## Selection of a crystal by minimum direct gap from crystals of four elements

The target was a minimum direct gap of 1.010 eV, within 0.200 eV, among 15 crystals of four elements. Calculations used HSE06 in VASP, one candidate at a time. The calculations used structures relaxed beforehand with r2SCAN. Known values of the mean atomic mass for the candidates were as follows.

```
candidate   structure  mean atomic mass (u)
CdCu2GeTe4        I-4                 102.8
Sc2AlInO6       P-6m2                  32.8
ZrHfTi2O8        P422                  41.1
ScAlIn2N4         I-4                  44.7
Si2GeSnO8          Pm                  31.3
SnPb2Te2Se       Imm2                 144.5
GaAuSiSe4         I-4                  87.2
CdCu2SiTe4       Ama2                  97.2
ScGaIn2O6       P-6m2                  44.0
BaSrSb2O6          Cm                  56.4
Al2GaSbAs2      I-4m2                  65.9
Sr2NbAlO6       Fm-3m                  39.1
BaTa2Bi2O9     I4/mmm                  75.8
AlGaPN         Pmc2_1                  35.4
Ti2GePbO6        P4mm                  47.2
```

Earlier data on crystals of four elements linked a higher mean atomic mass with a smaller minimum direct gap in most cases. This relation, limited to crystals of four elements, directed the search.

1. The first calculation, for Sr2NbAlO6, returned 4.514 eV.
2. Since the value exceeded the target, CdCu2GeTe4 was chosen for its higher mean atomic mass of 102.8 u. Its result was 0.553 eV.
3. A linear estimate from the last two results placed the target near a mean atomic mass of 95.5 u. The closest candidate left was CdCu2SiTe4, at 97.2 u, which gave 1.131 eV.

The match was found here, after three runs.